We want to find the pressure at which Ba2TiTaO6 (Fm-3m) has a mean nearest-neighbour distance of 2.1730 Å, give or take 0.0010 Å. To find it, we run PBEsol in VASP 6.6.1. Runs exist for 0, 1.5, 3 and 4.5 GPa. Those are the only settings we can pick from.

We start at 0 GPa and get 2.1803 Å.

The current value is too high. It is known that pressure usually brings the atoms closer together. Following that, the next setting is 1.5 GPa, with a result of 2.1736 Å.

This is close enough to the target of 2.1730 Å, and we can stop.